# Searching crystals of space group Cm for a chosen band gap

Among 8 crystals of space group Cm, we looked for a crystal whose band gap came to 2.675 eV, to within 0.100 eV, running PBE0@PBE in GPAW for one candidate at a time. The geometries came from an earlier relaxation with PBEsol. The table below gave the mean atomic mass of each candidate, known before the search started.

```
candidate    mean atomic mass (u)
AlGa2Sb3                    88.62
Al5As3P2                    42.16
Mg2ZnHgTe4                 103.12
K3TaNb2O9                   41.87
Zn2Cd2TeSe3                 90.01
Si7Sn                       39.41
AlGa3In2P6                  54.30
Al3InO6                     29.18
```

We relied on a trend from earlier results for crystals of space group Cm: a higher mean atomic mass mostly came with a smaller band gap.

First up was AlGa2Sb3. Its band gap was 1.195 eV. To bring the value up, the next pick had a lower mean atomic mass. It was AlGa3In2P6, whose mean atomic mass was 54.30 u, and the result was 2.695 eV. That result met the target, and we were done after two runs.